Calculations with PET-OMAD-S in UPET are used to determine the pressure at which the linear thermal expansion coefficient at 300 K of Al (fcc) equals 14.5 ×10⁻⁶/K, within a tolerance of 0.3 ×10⁻⁶/K. Runs are available at 0, 3, 6 and 12 GPa and at no other settings.

We begin at 0 GPa and obtain 17.5 ×10⁻⁶/K.
An initial value above the target, obtained at the limit of the range, left settings on only one side to try. Next was 6 GPa: 14.5 ×10⁻⁶/K.
Since this is within the tolerance, the search is complete.